The target is a minimum direct gap of 0.503 eV, with a tolerance of 0.040 eV. There are 10 films that contain antimony to choose from. Each minimum direct gap comes from a PBE calculation in the unnamed code. The following values of the mean nearest-neighbour distance were calculated earlier. There is one per candidate.

| candidate | crystal structure | film | mean nearest-neighbour distance (Å) |
|---|---|---|---|
| Na6BiSb(11-20) | P-6m2 | 10.9 Å | 3.118 |
| KSbO3(11-20) | R-3 | 8.2 Å | 2.108 |
| AlIn4Sb3N2(11-20) | R3m | 4.1 Å | 2.343 |
| Ga3InSb2As2(11-20) | P3m1 | 6.4 Å | 2.559 |
| Al6SbAs3P2(010) | Cm | 18.2 Å | 2.425 |
| AlBSb2(11-20) | R3m | 8.1 Å | 2.375 |
| GaSb(110) | zinc blende | 11.0 Å | 2.676 |
| InSb(110) | zinc blende | 11.7 Å | 2.859 |
| ZnSiSb2(11-20) | R3m | 4.3 Å | 2.543 |
| GaIn4Sb5(11-20) | R3m | 7.0 Å | 2.813 |

Among films that contain antimony, a larger mean nearest-neighbour distance usually goes with a smaller minimum direct gap. The search uses this to pick the next candidate. The first candidate is GaIn4Sb5(11-20). Its minimum direct gap comes out as 0.631 eV. This lies above the target. Next is InSb(110), whose mean nearest-neighbour distance is larger, at 2.859 Å. Its result is 0.508 eV. This matches the target of 0.503 eV within the tolerance. The search ends with this crystal.